**Finding the biaxial strain in the (010) plane that gives Cs2Na2Sb2O5 (Cm) the volume per atom we want**

This example shows how to search for the biaxial strain in the (010) plane that brings the volume per atom of Cs2Na2Sb2O5 (Cm) to 26.6 Å³, within 0.1 Å³. Each run is a MACE-MPA-0 calculation in MACE. We are limited to a fixed set of settings here, namely -1, 0, +1 and +2 %, so no other values can be chosen.

At 0 %, the first run comes out at 25.7 Å³. With the value currently too low, we can use the fact that stretching a crystal usually gives it more volume. This points us to +1 %, which gives 26.1 Å³. A linear estimate from the last two runs points to about +2.2 %. The nearest setting we can use is +2 %, and it gives 26.6 Å³. That is close enough to the target of 26.6 Å³, and we can stop.